Selecting from crystals of space group I4/mmm a crystal with a wanted shear modulus

Exercise: which of 14 crystals of space group I4/mmm has a shear modulus of 114.60 GPa, within 4.00 GPa? The shear modulus is calculated with PET-OMat-S in UPET 0.3.1, one candidate at a time. Start from mean nearest-neighbour distance, known for each candidate from earlier calculations.

\begin{tabular}{lr}
\hline
candidate & mean nearest-neighbour distance (Å) \\
\hline
Mn2FeCoNi12 & 2.48 \\
HfTi2CN2 & 2.12 \\
Fe6Co4NiPd & 2.47 \\
Ga2In3 & 3.08 \\
AlInCoNi & 2.60 \\
Co2NiPtSi8 & 2.34 \\
ZrH2 & 2.08 \\
CoIr2Si6 & 2.40 \\
Zn2AlCo3 & 2.48 \\
ZrCo2Si2 & 2.37 \\
SnPb4Se5 & 3.07 \\
Mg2CdSn2S5 & 2.65 \\
Hf2RuN3 & 2.15 \\
Hf2Nb2VN5 & 2.15 \\
\hline
\end{tabular}

For crystals of space group I4/mmm, earlier results show that those with a larger mean nearest-neighbour distance mostly have a lower shear modulus, so the choice follows mean nearest-neighbour distance. The first candidate is Fe6Co4NiPd, with a shear modulus of 66.27 GPa. Since the value is too low, Hf2RuN3 follows, its mean nearest-neighbour distance being smaller at 2.15 Å. It yields 115.78 GPa. This is the one looked for. It agrees with 114.60 GPa within the tolerance.